Goal: a Fermi velocity of 3.064 ×10⁵ m/s (within 0.020 ×10⁵ m/s) for Pd (fcc), to be reached by adjusting the biaxial strain in the (001) plane. All runs used PBEsol in the unnamed code. Settings available for the runs: -3, -2, -1 and 0 %. Nothing in between could be run.

First run at 0 %: 2.958 ×10⁵ m/s. The first run had used a setting at one end of the range, and its result was too low. Only settings on one side were left, so -1 % came next. It gave 2.984 ×10⁵ m/s. Still short of the target after a step in the right direction, so the setting was moved on to -3 %. Result: 3.114 ×10⁵ m/s. Fitting a straight line to the last two runs gave about -2.2 %. The closest setting on hand, -2 %, was run next and gave 3.035 ×10⁵ m/s. Between the neighbouring settings -3 % and -2 % the result crossed the target, 3.064 ×10⁵ m/s, but neither run landed within the tolerance. Best result: -2 %, giving 3.035 ×10⁵ m/s. A straight-line estimate placed the target near -2.4 %.